The aim is to find the pressure at which KAsO3 (Fd-3m) has a mean nearest-neighbour distance of 2.001 Å, to within 0.003 Å. The runs use PBE in Quantum ESPRESSO. Only the settings 0, 4, 8, 12 and 16 GPa are available, so the search is limited to these values.

At 0 GPa, the first result is 2.041 Å. So far the result is too high. We know that pressure usually brings the atoms closer together, so the next run uses 4 GPa. It gives 2.021 Å. A linear estimate based on the last two runs gives 8.0 GPa. Next is 8 GPa, the closest available setting, with a result of 2.002 Å. The result matches the target within the tolerance, so we stop here.